Using VASP at the LDA level, I search for the share of S replaced by Se that brings the mean nearest-neighbour distance of HfS2 (single layer) to 2.6362 Å, with a tolerance of 0.0060 Å. Calculations were feasible at 0, 12.5, 62.5, 75 and 100 % and at no other setting.

At 0 %, the first calculation yields 2.5106 Å.

I began at an extreme of the setting range and obtained a value below the target. That left settings on one side only, and I continued with 12.5 %, which yielded 2.5164 Å.

The change was in the right direction yet too small. I move further, to 62.5 %, and obtain 2.5573 Å.

The last step went in the right direction but not far enough, so I continue to 75 %. This gives 2.5825 Å.

The last step helped but did not go far enough. A run further on, at 100 %, yields 2.6356 Å.

This is close enough to 2.6362 Å to meet the tolerance, and I stopped there.